For LaH2F (P6/mmm), the volume per atom depends on the strain along [11-20] under uniaxial stress. We look for the setting that gives 17.03 Å³, within 0.02 Å³, using WC in SIESTA. Not every setting can be computed. The runs are limited to -3, -2, -1 and 0 %.

At 0 %, the starting point, the value comes out as 17.14 Å³. Here the result is too high. Since stretching a crystal usually gives it more volume, we can tell where to look rather than guess. The next run uses −1 %, and it yields 17.03 Å³. The result lies within the tolerance, so no further runs are needed.